**Screening crystals of space group Pm for a wanted mean nearest-neighbour distance**

We have 13 crystals of space group Pm and want the one whose mean nearest-neighbour distance is 2.61 Å, within 0.02 Å. Each candidate gets its own PBE+D3(BJ) calculation in VASP 6.6.1, one after another. We already know the mean atomic mass of all the candidates:

| candidate | mean atomic mass (u) |
|---|---|
| Hf2W2SeS7 | 85.7 |
| Re2Sn2SeS7 | 76.1 |
| Nb3MoSe4S4 | 68.2 |
| NbW3Te4Se2S2 | 114.7 |
| GaInTe2 | 109.9 |
| WMo2SnTe8 | 126.3 |
| Bi4Sb4Te6Se3S3 | 121.1 |
| Mo4Te6SeS | 105.0 |
| VSnSe2S2 | 65.3 |
| WMoSeS3 | 75.8 |
| Li2H2SeO | 18.5 |
| ScBiSb2Te3Se3 | 111.7 |
| GeSnSeS3 | 61.1 |

Among earlier results for crystals of space group Pm, those with a higher mean atomic mass mostly have a larger mean nearest-neighbour distance, so that is what guides the choice here.

We start with Li2H2SeO, and its mean nearest-neighbour distance comes out as 1.46 Å. We're below the target, so we pick Bi4Sb4Te6Se3S3, whose mean atomic mass of 121.1 u is higher. That gives 2.94 Å. A straight line through the last two results puts the target at a mean atomic mass of about 98.2 u. Among the candidates left, Mo4Te6SeS comes nearest with 105.0 u, and it gives 2.62 Å. With 2.62 Å, Mo4Te6SeS meets the target of 2.61 Å. The search took three runs.